We determine, through calculations with PBE in SIESTA 5.4.2, the biaxial strain in the (0001) plane at which the in-plane stress of LaAlO3 (R-3c) equals −4.5 GPa within 0.8 GPa. Because the runs could be performed only at -2, -1, +1 and +2 %, the search for the wanted value is restricted to these settings.

At +1 %, the initial run gives 4.0 GPa. The value so far was too high. Because more stretching needs more tensile stress, the next run used −2 %, which gave −8.8 GPa.

Drawing a straight line through the last two results places the target near −1.0 %. The run at −1 %, the nearest possible setting, gives −4.2 GPa. The value is therefore acceptable, and the search concludes after three runs in total.